At which biaxial strain in the (0001) plane does the volume per atom of SiO2 (P3_221) reach 12.040 Å³, within 0.040 Å³? This is answered with PET-OMAD-S+D3(BJ) calculations in UPET. Runs are available only at -2, -1, 0, +1 and +2 %.

Run 1 at 0 % yields 12.349 Å³. The value is too high. Since stretching a crystal usually gives it more volume, the next setting is -2 %, which gives 11.919 Å³. A straight line through the last two runs reaches the target at about -1.4 %. The nearest available setting, -1 %, gives 12.130 Å³. The search stops with no accepted setting. The results for -2 % and -1 %, which are neighbouring settings, enclose the target of 12.040 Å³, but both miss the tolerance. -1 % gives the nearest value, 12.130 Å³. A linear estimate places the target near -1.4 %.